# Search over biaxial strain in the (100) plane for a target effective electron mass in Li2AsPS6 (Cm)

For Li2AsPS6 (Cm) we set out to find the biaxial strain in the (100) plane at which its effective electron mass reaches 2.40 mₑ, within 0.01 mₑ, by calculation with PBE+SOC in GPAW. We took the crystal structures as relaxed earlier with r2SCAN. The calculations could only be carried out at 0, +1, +2 and +3 %, so the answer has to be read from these settings.

A first run at 0 % yielded 2.50 mₑ. After the first run, made at an extreme of the range, came out too high, the direction of the search was fixed, and the following run at +1 % produced 2.40 mₑ. The result matches the target of 2.40 mₑ within the tolerance, and with two runs made the search was finished.